# Which of the crystals of three elements has the wanted maximum atomic spin moment

The goal is a maximum atomic spin moment of 4.57 μB, with a tolerance of 0.20 μB, among 9 crystals of three elements. We work through them one by one with PBE+U calculations in VASP 6.6.1.

Each candidate's volume per atom is already known from earlier calculations, and the table shows them.

| candidate | volume per atom (Å³) |
|---|---|
| Ni2SiO5 (Cmc2_1) | 11.71 |
| La3Mn2O7 (Cmcm) | 13.95 |
| GdIn2Cu9 (P4/mbm) | 15.13 |
| Eu3Ir4Ge4 (I-43m) | 21.12 |
| Sr2EuIn7 (Cmcm) | 30.16 |
| Gd5Zn2Ru3 (I2_13) | 22.69 |
| Sc2Fe4O9 (P2_1/c) | 12.00 |
| VInO2 (Fd-3m) | 13.50 |
| ZnFeF5 (P-1) | 13.76 |

We can lean on what is known for crystals of three elements. There, those with a larger volume per atom have mostly shown a larger maximum atomic spin moment, and this guides the choice. So we try GdIn2Cu9 first, and the maximum atomic spin moment is 6.93 μB. Too high. We go to a smaller volume per atom and take Ni2SiO5, whose volume per atom is 11.71 Å³. That gives 1.49 μB. If we draw a straight line through the last two points, the target sits at a volume per atom near 13.65 Å³. The closest remaining candidate is ZnFeF5, at 13.76 Å³, which gives 4.43 μB. That is within the tolerance, so this crystal is the one we were looking for, found after three runs.